For CsSnI2Cl (Pmmm), I'm looking for the biaxial strain in the (001) plane that gives a mean nearest-neighbour distance of 3.1519 Å ± 0.0010 Å, using PBEsol in GPAW. Calculations were possible at -0.5, 0, +0.5 and +1 %, and at no other settings.

At 0 % the result is 3.1604 Å.

The value so far is too high. Since stretching a crystal usually moves its atoms apart, the next run goes to −0.5 %, which gives 3.1523 Å.

This one is inside the tolerance, and the search ends with two runs.